# A step-by-step screen of point defects in crystals that contain nitrogen for a wanted defect formation energy

This search asks which of 13 point defects in crystals that contain nitrogen reaches a defect formation energy of 6.359 eV, with a tolerance of 0.300 eV. The calculations use PBEsol in Quantum ESPRESSO 7.5 and treat the candidates one by one.

Before we start, it helps to look at what earlier calculations tell us. The following table gives the outward shift of the neighbours for each candidate.

| candidate | crystal structure | defect | mean outward shift of neighbours (Å) |
|---|---|---|---|
| Ta2Mo2CN3 | P3m1 | Mo vacancy (site 2 of 2), cell of 31 atoms | 0.0 |
| Ti2SnBrN3 | P4/mmm | N vacancy (5-fold site), cell of 27 atoms | 0.0 |
| YSc2Al3N6 | C2/m | Y-on-Sc antisite, cell of 36 atoms | 0.1 |
| Sc3ZrN4 | Pm-3m | Sc vacancy, cell of 31 atoms | 0.1 |
| TiNbCN | P4/mmm | Ti-on-Nb antisite, cell of 32 atoms | 0.0 |
| TiMoN | P3m1 | Ti vacancy, cell of 26 atoms | 0.0 |
| ZrTi2N3 | I4/mmm | Ti vacancy, cell of 29 atoms | 0.1 |
| YSc2N3 | P-3m1 | Y-on-Sc antisite, cell of 24 atoms | 0.1 |
| AlBN2 | P3m1 | B-on-Al antisite, cell of 36 atoms | -0.2 |
| HfNbCN | P4/mmm | N vacancy, +1.5% biaxial strain in the (001) plane, cell of 31 atoms | 0.1 |
| ScAlInN3 | P3m1 | Al-on-In antisite, cell of 24 atoms | -0.1 |
| Ta2NbN3 | P-6 | Nb vacancy, cell of 35 atoms | 0.1 |
| Al3Ga2InN6 | Cm | Al vacancy (site 3 of 3), cell of 35 atoms | 0.2 |

Earlier results for point defects in crystals that contain nitrogen show that those with a larger outward shift of the neighbours mostly have a higher defect formation energy as well, and we can use this to guide our choice. We begin with the Ti-on-Nb antisite in TiNbCN, whose defect formation energy comes out as -0.985 eV. To bring the value up toward the target, we pick a crystal with a larger outward shift of the neighbours, namely the Al vacancy in Al3Ga2InN6 with 0.2 Å. It yields 9.406 eV. The result is too high. Following our rule, we turn to the Sc vacancy in Sc3ZrN4, which has a smaller outward shift of the neighbours of 0.1 Å, and obtain 6.342 eV. Since this result falls within the tolerance, we have found the crystal that matches 6.359 eV, after three runs.